Search over strain along [0001] under uniaxial stress for a chosen density of Ta2CN (P-6m2)

The density of Ta2CN (P-6m2) depends on the strain along [0001] under uniaxial stress, and PBE runs in VASP are used to find where it reaches 14.42 g/cm³, within 0.02 g/cm³. Runs are available only at the following settings: -1.2, 0, +1.2 and +2.4 %.

The first run, at 0 %, gives 14.31 g/cm³. The current value is too low. Since stretching a crystal usually lowers its density, the next run uses -1.2 %, which gives 14.42 g/cm³. The target of 14.42 g/cm³ is met within the tolerance after two runs.